We want the thickness of a film with (110) faces at which CdSe (zinc blende) has a band gap of 1.296 eV, to within 0.040 eV, and we find it with LDA calculations in SIESTA. The choice is limited to the settings that can actually be calculated, namely 4.3, 6.5, 8.6 and 10.8 Å.

We start at 8.6 Å and get 1.455 eV. It is too high so far, but one run alone cannot tell us which way to move. A second run at 6.5 Å gives 1.558 eV.

The last step made things worse, so the search turns back to 10.8 Å on the other side. There the result is 1.307 eV. The run at 10.8 Å, with 1.307 eV, meets the target, and the search ends after three runs.

For reference, here are all the runs, in the order they were carried out.

<table>
<tr><th>thickness (Å)</th><th>band gap (eV)</th></tr>
<tr><td>8.6</td><td>1.455</td></tr>
<tr><td>6.5</td><td>1.558</td></tr>
<tr><td>10.8</td><td>1.307</td></tr>
</table>